**Finding the share of N replaced by C that gives Li2MnN2 (P-3m1) the wanted maximum gap near the Fermi level**

This memo records a search for the share of N replaced by C at which Li2MnN2 (P-3m1) reaches a maximum gap near the Fermi level of 0.893 eV, give or take 0.090 eV. All runs use r2SCAN in the unnamed plane-wave code. Only the following settings can be run: 0, 4.17, 6.25 and 12.5 %.

At 0 % the result is 1.190 eV. The first run was at the end of the setting range, and its value was too high. With only one direction left, I moved to 4.17 %, which gave 0.731 eV. The search ends without a match. Between the neighbouring settings 0 % and 4.17 % the result crosses 0.893 eV, but neither run is within tolerance. I record 4.17 % as the closest, with 0.731 eV, and estimate by straight-line interpolation that 0.893 eV would be reached at about 2.7 %.